# The strain along [111] under uniaxial stress that gives Zn8Ag5 (I-43m) a chosen transverse strain

Here, PBEsol calculations in VASP locate the strain along [111] under uniaxial stress that gives Zn8Ag5 (I-43m) a transverse strain of 0.56 % to within 0.10 %. Only the settings -3, -1.5, +1.5 and +3 % are available for this search.

The search begins at +3 %, which yields -0.99 %. So far the result is too low, and a crystal that is stretched in one direction usually shrinks across it. The next run therefore uses -1.5 % and yields 0.59 %. This meets the target of 0.56 % within the tolerance, so no further run follows. The runs, interpolated, reach exactly 0.56 % at about -1.41 %.